At which share of K replaced by Rb does the volume per atom of K2SeBr3Cl3 (R-3m) reach 29.961 Å³, within 0.060 Å³? r2SCAN+D3(BJ) calculations in VASP answer this. The set of possible settings consists of 0, 25, 50, 75 and 100 % and nothing in between.

We begin with 75 %. The result is 29.630 Å³.

Since the value is too low and the direction unknown, we add a run at 100 %. It returns 29.924 Å³.

That is close enough to the target 29.961 Å³, and the search ends. It takes two runs in total.